Using PET-OMAD-S in UPET 0.3.1, I search for the biaxial strain in the (001) plane at which the mean nearest-neighbour distance of Zn2CdS3 (I-4m2) equals 2.3598 Å, within 0.0007 Å. The settings at which I am able to carry out runs are 0, +0.75, +1.5 and +2.25 %.

A run at +0.75 % comes first, and it yields 2.3646 Å. My result is too high at this point. Since stretching a crystal usually moves its atoms apart, the next setting should be 0 %. It gives 2.3600 Å. This result lies within the tolerance of the target value, so no further run is needed.